Goal: a mean nearest-neighbour distance of 2.920 Å, within 0.030 Å, among 14 crystals that contain tin. Candidates are calculated singly with CHGNet 0.3.0+D3(BJ) in the chgnet package.

Each candidate comes with its mean atomic mass, which is already known:

| candidate | mean atomic mass (u) |
|---|---|
| HfSn3S8 (P-3m1) | 65.9 |
| Ba3Ti2SnO9 (Cmmm) | 51.4 |
| SnS2 (P6_3mc) | 60.9 |
| HfSnSe4 (P-3m1) | 102.2 |
| SnS2 (CdI2 type) | 60.9 |
| SnC (P6_3mc) | 65.4 |
| CdCu2SnS4 (I-42m) | 60.8 |
| HfSn3Te8 (P-3m1) | 129.6 |
| SnO2 (Pbcn) | 50.2 |
| MgSn5O6 (P4mm) | 59.5 |
| Rb2SnBr6 (Fm-3m) | 85.5 |
| Si7SnC8 (Cm) | 25.7 |
| Sr2HfSnO6 (P4/m) | 56.8 |
| SnO2 (P4_2/nmc) | 50.2 |

The choice of candidate rests on a trend from earlier results for crystals that contain tin. Those with a higher mean atomic mass mostly show a larger mean nearest-neighbour distance.

The first candidate is HfSn3S8, with a mean nearest-neighbour distance of 2.560 Å. Below the target: the next choice is Rb2SnBr6, with a higher mean atomic mass of 85.5 u, giving 2.892 Å. Its value matches the target of 2.920 Å within the tolerance, so this is the crystal we were looking for.